At what pressure does the mean nearest-neighbour distance of AgCl (rock salt) reach 2.7773 Å within 0.0060 Å? Runs with PET-MAD-S 1.6 in UPET settle this. Calculations are available only at 0, 2, 4, 6 and 8 GPa, so the answer must be chosen from these settings.

At 8 GPa, the starting point, the result is 2.6617 Å. Because pressure usually brings the atoms closer together, a value that is too low calls for a move to 4 GPa. That setting gives 2.7090 Å. A straight line through the two latest results gives about -1.8 GPa for the target. The nearest available setting, 0 GPa, yields 2.7785 Å. The result is within the tolerance, which ends the search after three runs.

All runs discussed so far are collected in the following table in chronological order.

| pressure (GPa) | mean nearest-neighbour distance (Å) |
|---|---|
| 8 | 2.6617 |
| 4 | 2.7090 |
| 0 | 2.7785 |